## Effect of shear strain between [110] and [001] on the minimum direct gap of CdSiAs2 (I-42d)

This search finds the shear strain between [110] and [001] that brings the minimum direct gap of CdSiAs2 (I-42d) to 0.597 eV, with a tolerance of 0.008 eV. All runs were done with PBEsol+D3 in GPAW 26.7.0. For this question, the choice is limited to 0, +1.5, +3 and +4.5 %, since those are the only settings at which runs are possible.

A first calculation at 0 % returns 0.755 eV. Starting from an extreme setting, the first result was too high. Settings on that side are exhausted by definition, so we move inward to +1.5 %. The result there is 0.734 eV.

The last change helped but fell short. Pushing on to +3 % yields 0.679 eV. From a linear estimate through the last two points, the target should be reached at roughly +5.2 %. Running at the nearest setting, +4.5 %, gives 0.600 eV. This falls inside the tolerance, so no further runs are needed. In total the search took four runs.